Target: a Young's modulus of 151.83 GPa, within 5.00 GPa. Candidates: 11 crystals that contain phosphorus. Method: PBEsol in VASP 6.6.1, one candidate per run.

Earlier calculations give the mean nearest-neighbour distance of each candidate:

```
candidate   structure  mean nearest-neighbour distance (Å)
AlIn4P5         I-4m2                                2.495
Rb4HgP2          R-3m                                2.974
InB2AsP2        I-4m2                                2.115
Al3Ga2AsP4         Cm                                2.371
Al6Sb2As3P         C2                                2.474
Ga2SbP          I-42d                                2.437
BaCa2AsP         P4mm                                2.843
Al2SbP           Pmm2                                2.461
Al6Sb2As3P       P31m                                2.457
Al4P3N           Amm2                                2.144
In2AsP          I-42d                                2.571
```

The search is guided by earlier results for crystals that contain phosphorus, in which a larger mean nearest-neighbour distance mostly came with a lower Young's modulus. The search starts with Ga2SbP, which gives 101.76 GPa. The result falls short of the target. Next comes Al4P3N, whose mean nearest-neighbour distance is smaller at 2.144 Å. Result: 127.26 GPa. Since the value is below the target, the search moves to a smaller mean nearest-neighbour distance. InB2AsP2, at 2.115 Å, yields 177.88 GPa. No match was found in this search. Based on the computed values and the rule used to pick candidates, the crystal sought should have its mean nearest-neighbour distance between 2.115 Å and 2.144 Å. The untried candidates all lie outside this range. Al4P3N came closest, with 127.26 GPa.